The goal is a Young's modulus of 256 GPa, within 8 GPa, among 13 crystals of three elements. We calculate candidates one by one with SevenNet-l3i5 in SevenNet 0.13.0.

We start from the mean nearest-neighbour distance of each candidate, which earlier calculations provide. These values appear in the table below.

```
candidate                  mean nearest-neighbour distance (Å)
MoSiGe (I4mm)                                           2.6662
Ca3SbN (Pm-3m)                                          2.6392
RbNiF3 (cubic perovskite)                               2.2387
VMo2Si6 (Fmmm)                                          2.5903
Y4PTe3 (Pm-3m)                                          3.0304
CaScAl4 (Pmma)                                          2.8800
Pb4SeS3 (C2/m)                                          3.0144
HfSnS4 (Pc)                                             2.5790
CdFe5O8 (F-43m)                                         2.0656
LaWSb3 (Pbcm)                                           2.9407
Ti3VN4 (Pm-3m)                                          2.1149
Rh3Si2Se2 (R-3m)                                        2.4369
W6P5N (P-62m)                                           2.3455
```

Among crystals of three elements, a larger mean nearest-neighbour distance mostly goes with a lower Young's modulus, according to earlier results. This guides which candidate we try. The first candidate is Pb4SeS3, and its Young's modulus comes out as 62 GPa. We need a higher result, so we take W6P5N, with a smaller mean nearest-neighbour distance of 2.3455 Å. The calculation gives 255 GPa. The search therefore ends with this crystal as the one we are looking for.